We look for the pressure that brings the band gap of BaSn2PbO6 (Pmm2) to 1.48 eV, within 0.06 eV, using TPSS calculations in VASP 6.6.1. Each candidate setting must come from this list: 0, 4, 8 and 16 GPa.

We start at 8 GPa and obtain 1.77 eV. That is too high, and one run does not show which way to go, so we try 0 GPa. It gives 1.13 eV. A linear estimate from the last two results points to about 4.4 GPa. We run the closest setting, 4 GPa, and get 1.46 eV. That meets the target of 1.48 eV within the tolerance, so no further runs are needed.